Control of the distance to the site's neighbours of BP (wurtzite) through the share of B replaced by Sn

Using r2SCAN in the unnamed code, we searched for the share of B replaced by Sn at which BP (wurtzite) has a distance to the site's neighbours of 1.96 Å, within 0.02 Å. Only 0, 2.78, 4.17 and 6.25 % are available as settings for the runs.

The run at 4.17 % gives 2.36 Å. Since the result is too high, we tried 0 % to see the trend. It gives 1.96 Å. This lies within the tolerance, which ends the search after two runs.